Search over biaxial strain in the (001) plane for a target minimum direct gap in SnBr2 (Pnma)

Task: find the biaxial strain in the (001) plane at which the minimum direct gap of SnBr2 (Pnma) reaches 3.090 eV, within 0.006 eV. Calculations use HSE06@PBE in GPAW. The geometries were taken from a previous relaxation with rev-vdW-DF2. The available settings are limited to -3.6, -2.4, -1.2 and 0 %, and no runs are possible in between.

The initial calculation is made at -2.4 % and returns 3.014 eV. The value falls short of the target. To establish which way to go, a run at -1.2 % follows. It gives 3.057 eV. By a linear estimate the target lies at about -0.3 %. The nearest setting, 0 %, is run next and gives 3.093 eV. This agrees with the target within tolerance, which ends the search.

The table below lists all runs described above, in the order in which they were made.

| strain (%) | minimum direct gap (eV) |
|---|---|
| -2.4 | 3.014 |
| -1.2 | 3.057 |
| 0 | 3.093 |